For ZnO (zinc blende), the share of Zn replaced by Mg is sought at which the volume per atom comes to 12.308 Å³, within 0.005 Å³. Each run is a calculation with PET-OMat-S in UPET 0.3.1. The set of settings at which calculations were possible is limited to 0, 25, 50, 75 and 100 %.

The starting point is 75 %, for which the calculation returns 12.291 Å³. This falls below the target. A second calculation, at 25 %, is needed to determine the direction of change, and it gives 12.349 Å³. Drawing a straight line through the two most recent results suggests about 60 %. The run is therefore made at 50 %, the nearest available setting, and yields 12.309 Å³. Since this agrees with the target of 12.308 Å³ to within the tolerance, the search concludes after three runs.